At what biaxial strain in the (11-20) plane does the minimum direct gap of LiF (wurtzite) come to 7.621 eV, within 0.004 eV? I answered this with PBEsol calculations in VASP. The calculations were limited to the settings -2, -1, 0, +1 and +2 %. Any answer therefore refers to one of these values rather than to a point in between.

The search began with a run at 0 %, giving 7.589 eV. The result is too low, and a second point is needed to know which way to go. At −1 % the value is 7.607 eV. A linear estimate based on the last two runs gives about −1.8 %. The nearest available setting is −2 %, and there the result is 7.619 eV. Since this is within the tolerance, the search stopped at this point, having taken three runs.